# Adjusting the biaxial strain in the (0001) plane until GaInSbN (P3m1) has the required volume per atom

Goal: find the biaxial strain in the (0001) plane at which GaInSbN (P3m1) has a volume per atom of 22.29 Å³ (±0.04 Å³). All runs used PBEsol in VASP 6.6.1. Runs are only available at 0, +1, +2 and +3 %.

The first run, at 0 %, gives 21.42 Å³. Since stretching a crystal usually gives it more volume and the value so far is too low, +1 % is the next setting to try. It gives 21.71 Å³. The last two runs, joined by a straight line, put the target near +3.0 %. The closest available, +3 %, gives 22.31 Å³. That is close enough, so the search stops after three runs.